### Searching over the biaxial strain in the (0001) plane for a wanted strain normal to the plane of ZnGeO3 (R-3)

At which biaxial strain in the (0001) plane does the strain normal to the plane of ZnGeO3 (R-3) reach -1.7 %? We allow a tolerance of 0.2 % and find the answer with PET-OMat-S calculations in UPET. Before we look for an answer, keep in mind that calculations can only be run at a fixed set of settings, namely -2.4, -1.2, +1.2 and +2.4 %.

Our first calculation is at -1.2 %, and the result is 0.8 %.

Let us use what we know from physics. The current value is too high, and a crystal that is stretched in a plane usually gets thinner across it. That points us toward +1.2 %, and the calculation gives -0.8 %.

If we draw a straight line through the last two results, it meets the target at roughly +2.5 %. We take the closest available setting, +2.4 %, and get -1.6 %.

This is close enough to the target of -1.7 %, so the search ends after three runs.